# Matching a target Debye temperature within a set of crystals of space group P-3m1

Here the search is over 12 crystals of space group P-3m1 for a Debye temperature of 556.87 K, allowing 20.00 K. The calculations are done one at a time with PBEsol in the unnamed plane-wave code. Here is the mean nearest-neighbour distance for each candidate, taken from earlier calculations:

\begin{tabular}{lr}
\hline
candidate & mean nearest-neighbour distance (Å) \\
\hline
GaNi9Ge2 & 2.49 \\
AlIn2Sb3 & 2.92 \\
Ba2Ag2BiAs & 3.00 \\
TiAl2Ru3 & 2.58 \\
Hf2NbCN2 & 2.24 \\
MgCdTe2 & 2.98 \\
Y3Sb2S & 2.92 \\
Al3Ni2Rh & 2.50 \\
TiMo3N4 & 2.14 \\
Ru3Si2 & 2.42 \\
MgCdSe2 & 2.77 \\
MgCdS2 & 2.65 \\
\hline
\end{tabular}

Among crystals of space group P-3m1, the earlier results show a trend: a larger mean nearest-neighbour distance mostly comes with a lower Debye temperature. This tells us where to look. The first candidate is MgCdTe2, with a Debye temperature of 170.28 K. Since the result is too low, I moved to a crystal with a smaller mean nearest-neighbour distance, namely Ru3Si2 (2.42 Å), which gives 399.54 K. The value is below the target. A crystal with a smaller mean nearest-neighbour distance is needed, so I took TiMo3N4 (mean nearest-neighbour distance of 2.14 Å), and it gives 800.66 K. A straight line through the last two results puts the target at a mean nearest-neighbour distance of about 2.31 Å. Of the remaining candidates, Hf2NbCN2 is closest, at 2.24 Å, and it gives 579.35 K. After four runs, the search ends without a match. Going by the results so far and the rule that guided the search, the crystal we want should have a mean nearest-neighbour distance between 2.24 Å and 2.42 Å, but none of the candidates left untried falls in that range. The closest result was that of Hf2NbCN2, at 579.35 K.